Using rev-vdW-DF2 in CP2K 2026.2, I searched for the strain along [001] under uniaxial stress at which InP (zinc blende) has a mean nearest-neighbour distance of 2.582 Å, to within 0.001 Å. The available runs cover -3, -1.5, 0, +1.5 and +3 % and nothing in between.

The run at 0 % comes out at 2.578 Å. With the value too low, I used what is known from physics: stretching a crystal usually moves its atoms apart. That pointed me to +3 %, and the run gave 2.587 Å.

By a linear estimate from the last two runs, the target lies near +1.3 %. I run the closest available setting, +1.5 %, and get 2.582 Å. At +1.5 % I get 2.582 Å, which meets the target of 2.582 Å. In total I made three runs.